## On the biaxial strain in the (001) plane at which SrTiO3 (cubic perovskite) attains a set volume per atom

Target: a volume per atom of 12.416 Å³ for SrTiO3 (cubic perovskite), within 0.030 Å³, reached by adjusting the biaxial strain in the (001) plane. Each run is a PBE calculation in VASP 6.6.1. Runs can be performed at the following settings only: -1, 0, +1 and +2 %.

A first run at -1 % gives 12.078 Å³.

The value so far is too low. Since stretching a crystal usually gives it more volume, +1 % was run next. It gave 12.415 Å³.

The target is reached within the tolerance, and the search is stopped.